The target is a density of 8.947 g/cm³ for Hf2Ti2NbC5 (Imm2), with a tolerance of 0.020 g/cm³. The setting varied is biaxial strain in the (001) plane, and each point is calculated with PET-OMat-S in UPET 0.3.1. Runs are restricted to -1, 0, +1 and +2 %, with no intermediate settings possible.

The search begins at 0 %, with a result of 8.824 g/cm³. The value so far is too low. Since stretching a crystal usually lowers its density, the next run uses −1 %, which gives 8.953 g/cm³. This is within the tolerance, so the search ends after two runs.